Crystals that contain tantalum screened by formation energy

The question is which of 9 crystals that contain tantalum reaches a formation energy of −0.8081 eV/atom to within 0.0900 eV/atom. Candidates are calculated one after another with PBEsol in GPAW 26.7.0.

Values of mean nearest-neighbour distance from earlier calculations are given for all candidates in the table below.

```
candidate	structure	mean nearest-neighbour distance (Å)
TaN	P-62m	2.0778
TaBiO4	P-4m2	2.1323
ScTaSn2	Pmn2_1	2.8010
TaAlO4	P2/c	1.9059
ZrTaC2	P3m1	2.2572
Ta5NbC6	C2/m	2.2123
TaSO	Pmn2_1	2.1053
TaRh3	Cu3Au type	2.7259
Sr2CaTa3O9	P4/mmm	2.1680
```

Among crystals that contain tantalum, earlier calculations indicate that a larger mean nearest-neighbour distance usually goes with a higher formation energy, and the search is guided accordingly. Candidate 1: TaAlO4. Result: −2.9616 eV/atom. The result falls short of the target. The next candidate therefore has a larger mean nearest-neighbour distance: TaRh3 (2.7259 Å), which gives −0.6143 eV/atom. Too high. Moving to a smaller mean nearest-neighbour distance, the search takes ZrTaC2, whose mean nearest-neighbour distance is 2.2572 Å, and obtains −0.8436 eV/atom. This is the crystal that was sought, and the search ends.